### Selecting among films with (11-20) faces by electron affinity

Goal: an electron affinity of 2.8 eV, within 0.1 eV, among 12 films with (11-20) faces. Candidates are calculated singly with PBE in GPAW. The geometries are those obtained by relaxing each crystal with PBEsol.

The band gap of every candidate is already known from earlier calculations. The table lists these values.

| candidate | crystal structure | film | band gap (eV) |
|---|---|---|---|
| Al3SbAs2(11-20) | P3m1 | 8.3 Å | 0.9 |
| ZnSiP2(11-20) | R3m | 7.5 Å | 0.5 |
| Cd2PI(11-20) | P3m1 | 6.5 Å | 1.5 |
| Mg5Si5Bi2As8(11-20) | – | 10 Å, Bi at the surface | 0.3 |
| Al2GaP3(11-20) | P3m1 | 5.8 Å | 0.4 |
| Ga2AsP(11-20) | P3m1 | 9.8 Å | 1.4 |
| InAuTe2(11-20) | R3m | 6.8 Å | 0.3 |
| GeSe(11-20) | R3m | 15.7 Å | 0.6 |
| Si2GeSn(11-20) | P3m1 | 4.1 Å, H-capped | 2.6 |
| Zn2TeS(11-20) | P3m1 | 6.1 Å | 2.2 |
| ZnCdSe2(11-20) | P3m1 | 6.2 Å | 2.0 |
| InAlN2(11-20) | R3m | 4.9 Å | 0.5 |

Earlier results hold a useful trend for films with (11-20) faces. Their electron affinities mostly fall as their band gaps rise, so a larger band gap points to a smaller electron affinity, and this guides the choice. The first candidate is Mg5Si5Bi2As8(11-20), with an electron affinity of 4.1 eV. The value exceeds the target. A crystal with a larger band gap is next, Zn2TeS(11-20) with 2.2 eV, and it gives 3.4 eV. This is too high, so the next candidate has a larger band gap: Si2GeSn(11-20), at 2.6 eV. It gives 2.8 eV. The match is within the tolerance, so the search over crystals is complete.